Finding the share of Si replaced by Sn at which GeSiC2 (P-4m2) reaches a target volume per atom

For GeSiC2 (P-4m2), the share of Si replaced by Sn giving a volume per atom of 12.99 Å³ within 0.10 Å³ is located with HSE06 calculations in the unnamed plane-wave code. Computations were restricted to 0, 25, 50, 75 and 100 %.

The calculation at 50 % comes first and gives 12.32 Å³.

Too low, but with one run the direction is unknown. A second run at 25 % gives 11.67 Å³.

A linear estimate from the last two runs puts the target at about 76 %. The nearest setting available is 75 %, which gives 13.04 Å³.

The target of 12.99 Å³ is thus met within tolerance, after three runs.